The minimum direct gap of SiC (zinc blende) is to be brought to 4.83 eV (tolerance 0.01 eV) by varying the strain along [110] under uniaxial stress. Each run uses r2SCAN in GPAW. Available settings for the runs: -2.4, -1.6, -0.8 and 0 %. No other values can be run.

First run at 0 %: 5.07 eV. The starting setting was the end of the available range, and its value was too high. The search can move in one direction only. Next: -0.8 %, giving 5.00 eV. From a linear estimate through the last two points, the target lies at about -2.74 %. The nearest setting available is -2.4 %, which gives 4.83 eV. The target was 4.83 eV, and this result is within tolerance. Done.